Among 12 crystals that contain gold, the one with a minimum direct gap of 0.91 eV, within 0.06 eV, was sought. The minimum direct gap was calculated for one candidate at a time with LDA in SIESTA. The geometries were taken from an earlier relaxation with PBE+D3(BJ).

For all candidates, the mean atomic mass is known in advance, as listed below.

\begin{tabular}{lrr}
\hline
candidate & structure & mean atomic mass (u) \\
\hline
AlAuSe2 & Pmn2\_1 & 95.47 \\
ScAuSeS & Pmm2 & 88.24 \\
AuBiCl4 & Cmmm & 91.29 \\
GaAuCl4 & C2/m & 68.08 \\
MgAu2SiS4 & Pmn2\_1 & 71.82 \\
InAuCl4 & C2/m & 75.60 \\
ScAuCl4 & C2/m & 63.95 \\
InAuP2O6 & C2 & 46.97 \\
AuBiF4 & Cmmm & 80.32 \\
AgAuBr2 & P3m1 & 116.16 \\
AuBiBr4 & Cmmm & 120.93 \\
AlAuCl4 & C2/m & 60.96 \\
\hline
\end{tabular}

In the search, use was made of the tendency, seen in earlier results for crystals that contain gold, of a higher mean atomic mass to go mostly with a smaller minimum direct gap.

The search was begun with AuBiBr4, for which 0.53 eV was obtained. As the value fell short of the target, AlAuSe2, whose mean atomic mass is lower at 95.47 u, was calculated next and gave 0.35 eV. The result for AlAuSe2 moved away from the target, contrary to the rule of thumb, so the mean atomic mass does not alone determine the outcome. The search was continued. A crystal with a lower mean atomic mass was needed after this low value, and MgAu2SiS4, at 71.82 u, was calculated, giving 1.76 eV. By a linear estimate from the two latest results, the target corresponds to a mean atomic mass of about 86.08 u. The closest remaining candidate, ScAuSeS at 88.24 u, yielded 0.79 eV. Too low a result led to the choice of a crystal with a lower mean atomic mass, namely AuBiF4 (80.32 u), which yielded 0.49 eV. For AuBiF4, the value departed from the target, showing that the mean atomic mass is not all that matters. The search went on. As the value fell short of the target, InAuCl4, whose mean atomic mass is lower at 75.60 u, was calculated next and gave 0.89 eV. This crystal is thus the one that was looked for, and no further candidates were calculated.